Goal: find the biaxial strain in the (11-20) plane that gives SiGe (R-3m) a minimum direct gap of 1.114 eV, to within 0.006 eV. Method: rSCAN in GPAW 26.7.0. The atomic positions and cells were first relaxed with PBEsol. The setting is limited to a fixed set. It can take -1.5, -1, -0.5 and 0 %, and nothing in between.

Starting at 0 % gives 1.233 eV. The first run used the setting at one end of the range, and its value came out too high. Only settings on one side remain, so -1 % is next. It gives 1.161 eV. Draw a straight line through the last two points. It hits the target near -1.65 %. The next run is at -1.5 % and gives 1.115 eV. The result lies within the tolerance, so the search is over.